A search among ruthenium-doped crystals for a given substitution energy

To identify which of 11 ruthenium-doped crystals has a substitution energy of −0.6 eV, within 0.1 eV, candidates are calculated singly with PBE in VASP. Earlier calculations give the following values of distance to the site's neighbours for the candidates.

| candidate | crystal structure | defect | mean distance to neighbours (Å) |
|---|---|---|---|
| Mo | bcc | Ru-doped, cell of 32 atoms | 2.76 |
| CoNiSi4 | P4/mmm | Ru-doped, cell of 24 atoms | 2.41 |
| MoN | P6_3mc | Ru-doped, cell of 32 atoms | 2.22 |
| CoSi | CsCl type | Ru-doped, cell of 32 atoms | 2.48 |
| Fe | I4/mmm | Ru-doped, cell of 32 atoms | 2.52 |
| Co3Mo | P6_3/mmc | Ru-doped, cell of 24 atoms | 2.57 |
| In3AsP2 | P3m1 | Ru-doped, cell of 24 atoms | 2.31 |
| TaNb2N3 | P-6m2 | Ru-doped, cell of 24 atoms | 2.32 |
| Ir | fcc | Ru-doped, cell of 27 atoms | 2.72 |
| ScFeGe | P-62m | Ru-doped, cell of 27 atoms | 2.63 |
| AgOsS3 | R3c | Ru-doped, cell of 30 atoms | 2.42 |

Earlier results for ruthenium-doped crystals show that a larger distance to the site's neighbours mostly comes with a lower substitution energy. This trend guides the choice of candidates.

1. First, Ru-doped Co3Mo is calculated. Its substitution energy is 0.2 eV.
2. With the result too high, the search turns to a larger distance to the site's neighbours. Ru-doped ScFeGe, with 2.63 Å, gives −0.6 eV.

This crystal therefore meets the criterion, and the search stops after two runs.